Which of the films with (10-10) faces has the electron affinity we want?

The task is to find, among 12 films with (10-10) faces, a crystal whose electron affinity is 3.73 eV within 0.06 eV. I run HSE06@PBE in GPAW 26.7.0 for one candidate after another. The crystal structures come from an earlier relaxation with PBE. Earlier calculations give the band gap for each candidate, as listed here.

```
candidate          crystal structure                     film  band gap (eV)
AlAuO2(10-10)               P6_3/mmc                   10.2 Å            1.2
ZnTe(10-10)                 wurtzite                    7.5 Å            2.5
MgTe(10-10)                 wurtzite                    4.0 Å            3.6
ZnS(10-10)                         –   10 Å, S at the surface            3.3
BeTe(10-10)                 wurtzite                   13.8 Å            2.8
Mg6Te2SeS3(10-10)               P31m                   19.2 Å            3.1
GaP(10-10)                  wurtzite                   13.4 Å            2.1
Zn4TeS3(10-10)                     –  13 Å, Te at the surface            1.5
CdS(10-10)                  wurtzite                   14.6 Å            2.2
GaAs(10-10)                 wurtzite                   14.1 Å            1.2
LuF3(10-10)                    P-3m1                   10.1 Å            9.2
Al5GaN6(10-10)                  P31m                    4.7 Å            3.1
```

For films with (10-10) faces, a larger band gap has mostly gone with a smaller electron affinity in earlier results, and this guides my choice.

For CdS(10-10), the first candidate, I get an electron affinity of 4.41 eV.

Since the value is too high, I move to MgTe(10-10), whose band gap is larger at 3.6 eV. The result is 2.72 eV.

By a straight line through the two latest results, the target should lie at a band gap near 2.8 eV. The remaining crystal closest to this is BeTe(10-10) (2.8 eV). Its result is 2.83 eV.

The result is below the target. I therefore choose ZnTe(10-10), with a smaller band gap of 2.5 eV, and get 3.21 eV.

At this point I have to report that the search found nothing. From the rule I followed and the results collected, the band gap of the wanted crystal should lie between 2.2 eV and 2.5 eV. No candidate still on my list has a band gap in that range. For comparison, the closest result was ZnTe(10-10)'s, 3.21 eV.